## Band gap across crystals of space group Pm-3m: a search for a target value

Which of 14 crystals of space group Pm-3m has a band gap of 9.92 eV, within 0.40 eV? We calculate the band gap candidate by candidate with mBJ in VASP 6.6.1. We take the crystal structures as relaxed with PBEsol and do not relax them again. The candidates and their known mean atomic mass are:

| candidate | mean atomic mass (u) |
|---|---|
| Ca3MgO4 | 26 |
| Ga3AlN4 | 37 |
| Sn3PbSe4 | 110 |
| Sr3SbN | 80 |
| Ca4Te3Se | 78 |
| Pb4Te3S | 155 |
| CsNa3F4 | 35 |
| Ca3MgF8 | 25 |
| Na4ICl3 | 41 |
| NaLi3F4 | 15 |
| Sr4Te3Se | 102 |
| Pb4TeSe3 | 149 |
| Sn3PbTe4 | 134 |
| Sn3PbS4 | 86 |

Among crystals of space group Pm-3m, a higher mean atomic mass has mostly gone together with a smaller band gap in earlier results, and the search makes use of this.

The first candidate is Pb4Te3S, and its band gap comes out as 0.34 eV.

The result lies below the target. We move to a lower mean atomic mass and choose Na4ICl3 (41 u), which yields 7.31 eV.

Too low. Next comes NaLi3F4, with a lower mean atomic mass of 15 u. We obtain 11.38 eV.

A linear estimate from the last two results places the target near a mean atomic mass of 24 u. We take Ca3MgF8, the closest remaining candidate at 25 u, and obtain 9.83 eV.

With its value inside the tolerance around the target of 9.92 eV, this crystal completes the search after four runs.